The biaxial strain in the (001) plane is sought at which the minimum direct gap of BaSn2PbO6 (Amm2) reaches 1.596 eV, within 0.010 eV. This is answered by calculations with PBEsol in the unnamed plane-wave code. Calculations can be carried out at -1, -0.5, 0, +0.5 and +1 %, and at no other settings.

A first run at 0 % gives 1.750 eV. This result is too high. To find the direction, a second run is needed. At +1 %, it gives 1.595 eV.

The result is close enough to 1.596 eV, and the search is complete. If the runs are interpolated, 1.596 eV is reached at about +0.994 %.